Screening of crystals that contain gallium for a target longitudinal speed of sound

A longitudinal speed of sound of 5.62 km/s, within 0.10 km/s, is the target for a search among 14 crystals that contain gallium. Each candidate is calculated in turn with PET-OMAD-S+D3(BJ) in UPET. Values of mean nearest-neighbour distance from earlier calculations are available for all candidates. They are given below.

\begin{tabular}{lrr}
\hline
candidate & structure & mean nearest-neighbour distance (Å) \\
\hline
GaInAs2 & Pmm2 & 2.483 \\
Ga7Sb2As5 & R3m & 2.456 \\
AlGaInP3 & Imm2 & 2.376 \\
Sc2Ga3InN6 & P-3m1 & 2.153 \\
AlGa7In4As6P6 & P1 & 2.409 \\
Al4GaP5 & Cm & 2.344 \\
GaWBiO6 & P312 & 1.977 \\
GaInBN3 & Cm & 1.733 \\
GaInP2 & P-4m2 & 2.394 \\
Sc2GaIn2N5 & R3m & 2.209 \\
Sc2Al3GaN6 & Cm & 2.039 \\
AlGa2Sb3 & C222\_1 & 2.618 \\
YGaN2 & Pmc2\_1 & 2.007 \\
AlGa2Sb3 & I-4m2 & 2.619 \\
\hline
\end{tabular}

For crystals that contain gallium, earlier results indicate that the longitudinal speed of sound is mostly lower where the mean nearest-neighbour distance is larger. Candidates are chosen accordingly.

The first candidate is Sc2Ga3InN6, with a calculated longitudinal speed of sound of 7.39 km/s. As the last value lies above the target, Ga7Sb2As5, with a larger mean nearest-neighbour distance of 2.456 Å, follows. It yields 4.42 km/s. By linear estimate, the target corresponds to a mean nearest-neighbour distance of about 2.334 Å. The next candidate is therefore Al4GaP5, whose mean nearest-neighbour distance is 2.344 Å. It gives 7.20 km/s. A straight line through the last two results puts the target at a mean nearest-neighbour distance of about 2.408 Å. Of the remaining candidates, AlGa7In4As6P6 comes nearest (2.409 Å) and gives 4.85 km/s. A linear estimate from the last two results places the target at a mean nearest-neighbour distance near 2.388 Å. The closest remaining candidate is GaInP2, at 2.394 Å, which yields 5.14 km/s. As the last value lies below the target, AlGaInP3, with a smaller mean nearest-neighbour distance of 2.376 Å, follows. It yields 5.71 km/s. This result is close enough to 5.62 km/s, and the crystal is taken as the one sought. In total, six runs were made.